Calculations with LDA in CP2K are used to find the strain along [100] under uniaxial stress that brings the volume per atom of CuBiSCl2 (Cmcm) to 20.31 Å³, within 0.01 Å³. Calculations are available only at the following settings: -2, -1, 0, +1 and +2 %.

The first run, at +2 %, gives 20.44 Å³. Because stretching a crystal usually gives it more volume and the value so far is too high, +1 % is the setting to try next. It gives 20.40 Å³. A straight line through the last two runs reaches the target at about -1.2 %. The nearest available setting, -1 %, gives 20.30 Å³. The value falls inside the tolerance around the target, 20.31 Å³, and the search ends.